### Selecting from crystals of three elements on the basis of band gap

To find which of 8 crystals of three elements reaches a band gap of 1.76 eV within 0.07 eV, calculations with LAK in VASP 6.6.1 are made candidate by candidate. The crystal structures had been relaxed with PBEsol before these calculations. Listed below is the mean atomic mass of every candidate, which is known in advance.

```
candidate,mean atomic mass (u)
CeGa3Pt (I-4m2),108.87
Ca2GeO4 (P-3m1),30.97
SrRu2P2 (I4/mmm),70.34
MgRuO3 (R-3),34.67
Si4SnC5 (R3m),29.11
MnSnO3 (R-3),44.33
YAuPb (half-Heusler),164.36
GaSb2N3 (Cm),59.21
```

Since earlier results for crystals of three elements show a higher mean atomic mass mostly going with a smaller band gap, the candidates are chosen accordingly.

The first candidate is SrRu2P2, and its band gap comes out as 0.00 eV. Too low a result calls for a lower mean atomic mass, and Si4SnC5, with 29.11 u, gives 1.76 eV. Since this is within the tolerance of the target value, this crystal is the one that was looked for, found after two runs.